# Biaxial strain in the (100) plane needed for a given volume per atom in Ta2VC3 (Immm)

At what biaxial strain in the (100) plane is the volume per atom of Ta2VC3 (Immm) equal to 10.215 Å³, within 0.020 Å³? LDA calculations in GPAW give the answer. Runs are possible only at the following settings: -1.5, -0.75, 0, +0.75 and +1.5 %.

Starting at 0 % gives 10.100 Å³. The current value is too low. It is known that stretching a crystal usually gives it more volume. This points to +0.75 %, and the run there gives 10.204 Å³. This is within the tolerance of the target, so the search ends.